Search over pressure for a specified lattice parameter b of CsCrP2Se7 (C2)

We require the pressure that brings the lattice parameter b of CsCrP2Se7 (C2) to 10.0296 Å (tolerance 0.0200 Å). Runs were made with GPAW 26.7.0 at the PBE level. Only the settings 0, 0.5, 1, 1.5 and 2 GPa are available for calculation.

We began at 0 GPa, which gives 10.2894 Å.

Because pressure usually shortens the lattice parameters, a value that is too high points towards 1 GPa. That setting is run next and yields 10.0992 Å.

The last two runs, joined by a straight line, point to about 1.37 GPa. The run at 1.5 GPa, the nearest available, gives 10.0205 Å.

The value falls within tolerance, which concludes the search after three runs.

All calculations referred to above are set out below in the order performed.

| pressure (GPa) | b (Å) |
|---|---|
| 0 | 10.2894 |
| 1 | 10.0992 |
| 1.5 | 10.0205 |